The aim here is to find the biaxial strain in the (001) plane at which Ba2HfTiO6 (Pmm2) has a band gap of 2.367 eV to within 0.006 eV. We address this with PBEsol in VASP 6.6.1. Runs are available at -1, -0.5, 0, +0.5 and +1 % and at no other settings.

The first run, at 0 %, gives 2.340 eV. Since the result is too low and one run alone does not show the direction, a second run followed at +1 %. It yields 2.286 eV.

From a straight line through the last pair of results, the target should be reached near -0.50 %. The nearest setting available to us is -0.5 %, and it yields 2.369 eV. This meets the target of 2.367 eV within the tolerance, which concludes the search.